### Picking a crystal from crystals of space group Cmmm by its mean nearest-neighbour distance

Which of 10 crystals of space group Cmmm had a mean nearest-neighbour distance of 2.818 Å, within 0.040 Å? To find out, we calculated the mean nearest-neighbour distance of one candidate at a time, using PBEsol in SIESTA. We already had the mean atomic mass of all candidates, as shown in the table below.

```
candidate  mean atomic mass (u)
Ti4Si3Ge                  43.54
MnAg3                     94.64
NbMo                      94.43
W2S3O3                    63.98
TaNbO5                    50.55
Zr3HfS8                   59.05
TiNb                      70.39
In3Sn                    115.79
Mn2Co2N                   48.35
WMo                      139.90
```

Among crystals of space group Cmmm, a higher mean atomic mass had mostly gone together with a larger mean nearest-neighbour distance in earlier results. This pattern helped us decide which candidate to try. We started with TaNbO5. Its mean nearest-neighbour distance was 1.906 Å. Too low. We moved to a crystal with a higher mean atomic mass and chose MnAg3, at 94.64 u. Its result was 2.828 Å. This crystal met the target of 2.818 Å within the tolerance, so we stopped.